For PbSe (rock salt), the density depends on the pressure. The aim is a density of 8.737 g/cm³, within 0.050 g/cm³. We calculate it with SCAN in GPAW 26.7.0. Only the settings 0, 2, 4, 6 and 8 GPa can be computed. Values between them are not available.

The search starts at 0 GPa, which gives 8.156 g/cm³. So far the result is too low. It is known that pressure raises the density. The search therefore moves to 4 GPa. The value there is 8.719 g/cm³. This is within the tolerance. No further run is needed.